**Finding the share of Ga replaced by In that gives Al2Ga3Sb5 (Cm) a chosen lattice parameter c**

For Al2Ga3Sb5 (Cm), the question is at which share of Ga replaced by In the lattice parameter c reaches 18.202 Å, within 0.040 Å. Calculations with PBEsol in VASP answer it one run at a time. Only the following settings can be computed: 0, 16.7, 50, 83.3 and 100 %.

The first run, at 16.7 %, gives 17.956 Å. That is too low, and a single run does not show which way to move, so a second run is made at 0 %. It gives 17.833 Å. A linear estimate from the last two runs puts the target near 50 %. The nearest setting we can use is 50 %, and it yields 18.186 Å. That result lies within the tolerance, and the search ends here, after three runs.